### Which of the crystals of space group P3m1 has the minimum direct gap we need

Here is the search for a minimum direct gap of 2.1 eV, within 0.1 eV, among 15 crystals of space group P3m1. The minimum direct gap was calculated for one candidate at a time, with mBJ in VASP 6.6.1. These calculations start from structures relaxed earlier with PBEsol. Here are the candidates with their mean atomic mass, which we already know:

```json
[
  {"candidate": "NaSbTeSe", "mean atomic mass (u)": 87.83},
  {"candidate": "MgZn2TeSe2", "mean atomic mass (u)": 73.43},
  {"candidate": "MgSiN2", "mean atomic mass (u)": 20.10},
  {"candidate": "TiSi2C3", "mean atomic mass (u)": 23.34},
  {"candidate": "Zn2HgTeSe2", "mean atomic mass (u)": 102.82},
  {"candidate": "Cd4HgS5", "mean atomic mass (u)": 81.05},
  {"candidate": "ZnCd7S8", "mean atomic mass (u)": 69.30},
  {"candidate": "MgCd2Te3", "mean atomic mass (u)": 105.32},
  {"candidate": "Zn2TeS", "mean atomic mass (u)": 72.60},
  {"candidate": "Zn4SiGeO8", "mean atomic mass (u)": 35.02},
  {"candidate": "MgZnPbS3", "mean atomic mass (u)": 65.51},
  {"candidate": "In2AsP", "mean atomic mass (u)": 83.88},
  {"candidate": "Al3As2P", "mean atomic mass (u)": 43.63},
  {"candidate": "Mg3ZnSe2S2", "mean atomic mass (u)": 45.04},
  {"candidate": "Al2GaAsP2", "mean atomic mass (u)": 43.43}
]
```

Past results for crystals of space group P3m1 show the mean atomic mass and minimum direct gap moving in opposite directions for the most part, with a higher mean atomic mass generally meaning a smaller minimum direct gap. That shaped the order of the search.

For MgZnPbS3, the first candidate, the minimum direct gap came out as 2.7 eV. Too high, so I moved to a crystal with a higher mean atomic mass, namely Cd4HgS5 (81.05 u), which gave 1.6 eV. Fitting a straight line to the last two results gives a mean atomic mass of 73.99 u or so for the target. Among the rest, MgZn2TeSe2 is closest at 73.43 u, and its value came to 2.1 eV. So this is the crystal in question, and the search ended after three runs.